To find a crystal among 11 crystals that contain phosphorus whose effective electron mass equals 0.182 mₑ within 0.020 mₑ, we calculated the effective electron mass candidate by candidate using PBEsol in VASP. The crystal structures used in these calculations had been relaxed beforehand with PBE. The following table gives, for each candidate, the band gap known from earlier calculations.

```
candidate    structure  band gap (eV)
Al5GaInAs6P         Cm            1.1
Ag3PS4           I-42m            0.8
Al5AsP4            R3m            1.2
ZnCdP4            F222            0.7
Ga7Sb3P4            R3            0.6
Ga2P3H3O9       P6_3/m            5.1
K2NaAlAsP         Ima2            1.2
Al4As3PO16         I-4            4.2
Zn3P2O8           C2/c            3.3
AlGa2As2P         P3m1            0.7
Al4In2As5P          Cm            1.0
```

Earlier results for crystals that contain phosphorus show that those with a larger band gap mostly also have a larger effective electron mass, and this trend guided the choice among the candidates.

The initial calculation, for Zn3P2O8, gives 0.438 mₑ.

This is above the target, so we turned to a crystal with a smaller band gap, namely K2NaAlAsP (1.2 eV), which gives 0.170 mₑ.

Its value matches the target of 0.182 mₑ within the tolerance, so this is the crystal that was sought.